Selecting a crystal by volume per atom from crystals of space group P-3m1

This search looks for a crystal with a volume per atom of 10.273 Å³, within 0.200 Å³, among 11 crystals of space group P-3m1. Each candidate in turn gets a MACE-MPA-0 calculation in MACE. The following table gives the mean atomic mass of the candidates, known before the search.

<table>
<tr><th>candidate</th><th>mean atomic mass (u)</th></tr>
<tr><td>NiPtS2</td><td>79</td></tr>
<tr><td>TaVC</td><td>81</td></tr>
<tr><td>Ta3CN2</td><td>97</td></tr>
<tr><td>HfTi2C3</td><td>52</td></tr>
<tr><td>Ba2MgO3</td><td>58</td></tr>
<tr><td>WMo2</td><td>125</td></tr>
<tr><td>TiMo3C2N2</td><td>48</td></tr>
<tr><td>Ti4In2CN</td><td>56</td></tr>
<tr><td>IrMo</td><td>144</td></tr>
<tr><td>HfNb2O6</td><td>51</td></tr>
<tr><td>Ti3NO2</td><td>32</td></tr>
</table>

For crystals of space group P-3m1, earlier results indicate that the mean atomic mass and the volume per atom mostly rise together. The search therefore picks candidates by their mean atomic mass.

The search begins with WMo2. Its volume per atom comes out at 16.280 Å³.

To bring the result down toward the target, we choose a lower mean atomic mass: TiMo3C2N2 with 48 u, giving 10.173 Å³.

This crystal matches the target of 10.273 Å³, so no further candidate is needed.